For Zn2SeS (P-4m2), which biaxial strain in the (110) plane gives a volume per atom of 22.144 Å³, to within 0.020 Å³? Calculations with PBE, run in VASP 6.6.1, will tell us. The set of available settings is limited to 0, +0.8, +1.6 and +2.4 %.

A first run at 0 % yields 21.842 Å³. The current value is too low, and stretching a crystal usually gives it more volume. This points towards +0.8 %, where the result is 21.989 Å³. A linear estimate from the last two runs puts the target at about +1.64 %. The nearest setting we can use is +1.6 %, giving 22.139 Å³. That is within the tolerance, so the search finishes after three runs.